At which biaxial strain in the (0001) plane does the band gap of YAl3Ga2N6 (P3m1) come to 0.436 eV, to within 0.030 eV? This question is addressed through PBEsol calculations carried out in VASP. The available settings are limited to -3.6, -2.4, -1.2 and 0 %, and calculations at intermediate values are not possible.

The initial run was made at −2.4 % and produced 0.196 eV. This value is too low, and a single run does not show in which direction to proceed. A second run was therefore made at −3.6 %, giving 0.000 eV. A linear estimate from the last two results places the target at about −0.9 %. The run was made at −1.2 %, the closest setting available, and yielded 0.441 eV. The result is within the tolerance, so no further runs are required.

A summary of every run described above follows, listed in the order in which the runs were completed.

\begin{tabular}{lr}
\hline
strain (\%) & band gap (eV) \\
\hline
-2.4 & 0.196 \\
-3.6 & 0.000 \\
-1.2 & 0.441 \\
\hline
\end{tabular}